11 crystals that contain aluminium are candidates. Goal: band gap 1.99 eV within 0.20 eV. The band gap of each is computed in turn with HSE06 in VASP.

Known mean atomic mass for all candidates:

```
candidate    structure  mean atomic mass (u)
Zn2AlPN4           I-4                 30.59
LiAlS2           I-42d                 24.51
ScAl3N4           P3m1                 22.74
Li2AlPd          F-43m                 36.82
Ba2AlRuO6        Fm-3m                 49.87
AlGa2As2P         Imm2                 57.87
AlO               Immm                 21.49
ZnAlNO          Pmc2_1                 30.59
AlGaCu2Te4         I-4                 91.77
Al2SbAs          P-3m1                 62.66
Al3Ga2InAs6       P3m1                 65.40
```

The choice relies on earlier results for crystals that contain aluminium: where the mean atomic mass is higher, the band gap is mostly smaller.

1. The first candidate is LiAlS2, with a band gap of 4.60 eV.
2. Above target. AlGa2As2P, whose mean atomic mass is higher at 57.87 u, gives 2.09 eV.

This is the crystal that was sought. The search ends.